Calculations with LDA in VASP are used to find the pressure at which NaMoS3 (cubic perovskite) has a lattice parameter a of 4.61 Å, within 0.01 Å. Runs are available only at the following settings: 0, 1.5, 3 and 6 GPa.

The search starts at 0 GPa, where the result is 4.66 Å. The current value is too high. Since pressure usually shortens the lattice parameters, the next run uses 3 GPa, which gives 4.61 Å. The result matches the target 4.61 Å within the tolerance, so no further runs are needed.